Screening crystals of space group R3m for a target formation energy

The question here is which of 12 crystals of space group R3m has a formation energy of −0.644 eV/atom, within 0.050 eV/atom, where the formation energy is calculated with PBEsol in Quantum ESPRESSO one candidate at a time.

We already have the mean atomic mass for all candidates, and it is listed here.

| candidate | mean atomic mass (u) |
|---|---|
| TiVCN | 31.21 |
| Al2GaIn2N5 | 42.34 |
| Ga7AsP6 | 53.49 |
| MgZnSe2 | 61.91 |
| In5Sb4As | 113.61 |
| Co2NiPt | 92.91 |
| Al7GaP8 | 31.65 |
| AlCdAuO4 | 57.19 |
| FeAsO3 | 35.75 |
| Al4GaN5 | 24.77 |
| GeSnPb3C3 | 106.12 |
| AlAuTeSe | 107.63 |

Earlier results for crystals of space group R3m show that those with a higher mean atomic mass mostly have a higher formation energy, and this guides which candidate to try next. For Ga7AsP6, the first candidate, the calculation yields −0.388 eV/atom. That is too high, so a crystal with a lower mean atomic mass is next: Al2GaIn2N5, whose mean atomic mass is 42.34 u. It gives −0.633 eV/atom. This crystal meets the tolerance, and the search closes after two runs.